Locating the share of Hf replaced by Nb at which Hf2Au (I4/mmm) attains a required distance to the site's neighbours

Using Quantum ESPRESSO with PBE, we determined which share of Hf replaced by Nb brings the distance to the site's neighbours of Hf2Au (I4/mmm) to 3.06 Å, allowing a deviation of 0.01 Å. Runs are available at 0, 5.56, 10 and 25 % and at no other settings.

The first run, at 0 %, gives 3.11 Å.

Since the first run was made at an extreme setting and the value obtained was too high, the remaining settings all lie on one side. Of these, 10 % is the next, and it gives 3.08 Å.

As the value moved towards the target without reaching it, we went on to 25 %, where the result is 3.06 Å.

As this falls within the tolerance, the search stops, having taken three runs in total.